The density of ZrO2 (fluorite) as a function of pressure

Calculations with PBE in ABINIT 10.8.3 are used to answer one question: at which pressure does ZrO2 (fluorite) reach a density of 6.31 g/cm³, within 0.02 g/cm³? Only a fixed set of settings can be run: 0, 4, 8, 12 and 16 GPa.

The first run, at 0 GPa, gives 6.12 g/cm³.
Here the result is too low. Since pressure raises the density, we can tell where to look rather than guess. The next run uses 8 GPa, and it yields 6.32 g/cm³.
This is within the tolerance of the target, so the search ends after two runs.
For exactly 6.31 g/cm³, interpolation between the runs suggests a setting of about 7.60 GPa.